# How to tune the transverse strain of MoC (WC type) through the strain along [1-100] under uniaxial stress

For MoC (WC type), we want to find the strain along [1-100] under uniaxial stress at which the transverse strain comes to 0.20 %, within 0.04 %. We answer this with calculations using SCAN in VASP. To answer this, we work with a short list of settings: -2, -1, +1 and +2 %. No other settings can be used for the runs.

The first run, at +1 %, gives -0.20 %. Let us use what we know from physics. The current value is too low, and a crystal that is stretched in one direction usually shrinks across it. That points us toward -2 %, and the calculation gives 0.44 %.

The last two runs define a straight line, and that line reaches the target near -0.9 %. The closest setting on offer is -1 %. It gives 0.21 %. We have reached 0.20 % within the tolerance, and the search ends here.